## Searching over the shear strain between [0001] and [1-100] to reach a target minimum optical phonon frequency for ZrRuN2 (R-3m)

Our goal was a minimum optical phonon frequency of 63.12 cm⁻¹, within 1.00 cm⁻¹, for ZrRuN2 (R-3m). The question was which shear strain between [0001] and [1-100] gave this, and we found out by calculation with PET-OMat-S in UPET. We restricted ourselves to 0, +1.2, +2.4 and +3.6 %, because no calculations could be carried out at any other setting.

We began with a run at 0 %, which gave 73.45 cm⁻¹.
We had started at one end of the range, and the result there was already too high. Because no setting lay further out on that side, the search could only continue in the other direction. The next run used +2.4 % and returned 59.01 cm⁻¹.
The last two runs defined a straight line, which met the target at about +1.7 %. We chose +1.2 % as the nearest setting, and it gave 63.57 cm⁻¹.
That was close enough, and the search ended here.